Here we have 13 films that contain mercury, and we look for one with an electron affinity of 3.85 eV, within 0.04 eV. The electron affinity is calculated for one candidate at a time with PBEsol in Quantum ESPRESSO. Here is the band gap for each candidate, as found in earlier calculations:

| candidate | crystal structure | film | band gap (eV) |
|---|---|---|---|
| ZnCdHgSe3(11-20) | P3m1 | 6.3 Å | 1.242 |
| Mg2ZnHgSe4(010) | Cm | 10.5 Å | 1.640 |
| Cd2HgF6(100) | Immm | 7.7 Å | 2.036 |
| Hg2TeS(11-20) | R3m | 6.6 Å | 0.738 |
| ZnHgSe2(11-20) | P3m1 | 8.3 Å | 1.222 |
| MgHg4Te5(100) | I-4m2 | 4.6 Å | 1.318 |
| Cd3HgTe3Se(11-20) | R3m | 4.5 Å | 1.732 |
| Zn4HgS5(11-20) | R3m | 3.8 Å | 2.251 |
| ZnHg2Te2S(010) | Imm2 | 6.6 Å | 0.529 |
| CdHg2Te3(010) | Imm2 | 20.7 Å | 0.308 |
| CdHgTeSe(11-20) | P3m1 | 6.7 Å | 1.255 |
| CdHgTeS(11-20) | P3m1 | 4.4 Å | 1.804 |
| Cd4HgSe4S(11-20) | R3m | 4.3 Å | 1.702 |

To choose well, we use what earlier results show for films that contain mercury, namely that a larger band gap mostly comes with a smaller electron affinity.

First we calculate Hg2TeS(11-20) and get an electron affinity of 4.47 eV.

We are above the target, which points to a larger band gap. The next candidate is MgHg4Te5(100), with a band gap of 1.318 eV, and it gives 3.83 eV.

This crystal meets the target of 3.85 eV, so no more candidates need to be checked. In total the search took two runs.